Finding the share of P replaced by As that gives a target volume per atom for VP (NiAs type)

For VP (NiAs type), I searched for the share of P replaced by As that gives a volume per atom of 13.02 Å³ within 0.09 Å³, using PBEsol in GPAW. Only 0, 33.3, 50, 83.3 and 100 % can be run, and nothing in between.

The initial calculation at 83.3 % gives 14.45 Å³. The value is above target. To find the direction, a second run at 100 % gives 14.73 Å³. Reversing direction to 33.3 % gives 13.59 Å³. The change was in the right direction but too small. A run at 0 % gives 13.00 Å³. So 0 % is the answer, giving 13.00 Å³ against a target of 13.02 Å³, after four runs. Interpolated between the runs, 13.02 Å³ exactly corresponds to about 1.1 %.